**Tuning the mean nearest-neighbour distance of Au (bcc) by share of Au replaced by W**

The question was at which share of Au replaced by W the mean nearest-neighbour distance of Au (bcc) reaches 2.79 Å, within 0.01 Å. We answered it with r2SCAN calculations in GPAW. Only the settings 0, 25, 50, 75 and 100 % were available for the runs.

The first run, at 0 %, gave 2.85 Å. After the first run at the end of the range gave too high a value, the only settings left were on one side of it. We ran 25 % next. The result was 2.81 Å. The direction was right, but the step fell short. We went further, to 50 %, and got 2.79 Å. This was within the tolerance, so the search ended after three runs.